The search looks among 13 crystals that contain sulfur for one with an effective hole mass of 0.206 mₑ ± 0.020 mₑ. Candidates are calculated one by one with TPSS in VASP 6.6.1. Before the property calculations, each structure was relaxed with r2SCAN. Earlier calculations give the band gap of each candidate, listed below.

| candidate | structure | band gap (eV) |
|---|---|---|
| Ag3AsS3 | R3c | 1.132 |
| Cd6Te4SeS | P3 | 0.608 |
| Si4Se7S | C2 | 2.659 |
| ZnCd5Se3S3 | P3m1 | 0.898 |
| ZnS | R3m | 2.370 |
| Cd3TeSeS | Imm2 | 0.696 |
| MgZnCd2S4 | Cm | 1.845 |
| Zn3TeSeS | Imm2 | 1.269 |
| Mg5SeS4 | Imm2 | 3.178 |
| Mg6Te4SeS | P3 | 2.277 |
| Sn4Se7S | C2 | 1.537 |
| MgAg2SnS4 | I-42m | 0.741 |
| ZnSn3S4 | P3m1 | 0.855 |

The search draws on a trend seen earlier for crystals that contain sulfur: a larger band gap mostly comes with a larger effective hole mass.

Candidate 1, Si4Se7S, yields 1.042 mₑ. Above target, so the search moves to Cd6Te4SeS, with a smaller band gap (0.608 eV), and obtains 0.215 mₑ. This is the crystal the search was looking for.